Target: a lattice parameter c of 9.0547 Å for Sr3CdSiGe4 (Cm), within 0.0090 Å. Setting varied: share of Sr replaced by Ba. Method: PBEsol in CP2K 2026.2. Keep in mind that the calculations are available at 0, 33.3, 66.7 and 100 % and at no other settings.

The first run, at 0 %, gives 9.0050 Å. We began at the edge of the range of settings, and the value fell short. The search can only continue on the remaining side, and the next candidate is 33.3 %, giving 9.0582 Å. This falls inside the tolerance, so no further runs are needed. In total the search took two runs.